We search 10 crystals that contain nitrogen for an effective electron mass of 0.156 mₑ within 0.020 mₑ, calculating each candidate separately with rSCAN in VASP.

From earlier calculations, the minimum direct gap of every candidate is known:

| candidate | minimum direct gap (eV) |
|---|---|
| YIn2N3 (P-3m1) | 1.406 |
| AlGaIn2N4 (Pm) | 1.068 |
| ScGaIn2N4 (Pm) | 1.352 |
| AlIn2N3 (P3m1) | 0.736 |
| AlGa2N3 (Imm2) | 2.976 |
| HgSiPN (P3m1) | 0.341 |
| P3N5 (Imm2) | 3.938 |
| Si3N4 (P6_3/m) | 5.206 |
| NaTaN2 (R-3m) | 2.197 |
| Sc3Al2BN6 (P3m1) | 3.040 |

Among crystals that contain nitrogen, a larger minimum direct gap mostly goes with a larger effective electron mass, according to earlier results. The search uses this to pick candidates.

AlGa2N3 comes first and gives an effective electron mass of 0.229 mₑ.

To bring the value down, the next candidate is YIn2N3, with a smaller minimum direct gap of 1.406 eV. It gives 0.153 mₑ.

The result falls within the tolerance of the target, so this crystal is the one sought, found after two runs.